The aim is to find the pressure that brings the lattice parameter a of CdSnO2 (P4mm) to 3.9472 Å, with a tolerance of 0.0020 Å. Runs were done with rev-vdW-DF2 in VASP 6.6.1. Apart from 0, 1.5, 3 and 4.5 GPa, no settings are accessible to the runs.

The first run, at 0 GPa, gives 3.9724 Å. The value so far is too high. Since pressure usually shortens the lattice parameters, the next run uses 3 GPa, which gives 3.9319 Å. A straight line through the last two runs reaches the target at about 1.9 GPa. The nearest available setting is 1.5 GPa, which gives 3.9470 Å. The run at 1.5 GPa gives 3.9470 Å, which is within the tolerance. The search is therefore complete after three runs.

The runs are summarized in the following table, in chronological order.

```
pressure (GPa)   a (Å)
0               3.9724
3               3.9319
1.5             3.9470
```